**Looking for a target minimum direct gap among crystals that contain selenium**

Here's the question. We have 14 crystals that contain selenium. Which one has a minimum direct gap of 1.5 eV, within 0.1 eV? We calculate the minimum direct gap with RPBE in SIESTA 5.4.2, one candidate at a time. We didn't relax the structures in this step. They'd been relaxed with PBE before. The table lists the mean atomic mass for each candidate. We have those numbers already.

```
candidate    structure  mean atomic mass (u)
K2Na3Ag3Se4         Cm                    66
Cd2HgSeS2         P3m1                    95
RuTeSe          Pmn2_1                   103
Zn2Cd2HgSe5       P3m1                    95
Mg2Cd2TeSe3       P3m1                    80
AlCuSe2          I-42d                    62
MgCdSe2         P6_3mc                    74
GaCuTeSe            Cc                    85
Cd5Se4S            R3m                    91
CaSe         rock salt                    60
Pb6SeS5          P-3m1                   124
GaCuSe2          I-42d                    73
Zn5Se2S3           R3m                    58
Mg2Cd2HgSe5       P3m1                    87
```

In crystals that contain selenium, earlier results link the two the other way round. A higher mean atomic mass mostly means a smaller minimum direct gap. We let that steer the choice. We start with CaSe. Its minimum direct gap comes out at 3.3 eV. The value is too high, so we move to a higher mean atomic mass. We take Cd2HgSeS2 (95 u) and get 0.5 eV. A linear estimate from the last two results says: mean atomic mass near 82 u. The nearest candidate left is Mg2Cd2TeSe3, with 80 u. Result: 1.2 eV. From the last two points, a straight line gives a mean atomic mass of roughly 74 u. MgCdSe2 is closest among the rest, at 74 u. We get 1.5 eV. That is within the tolerance of the target. So we have found it, after four runs.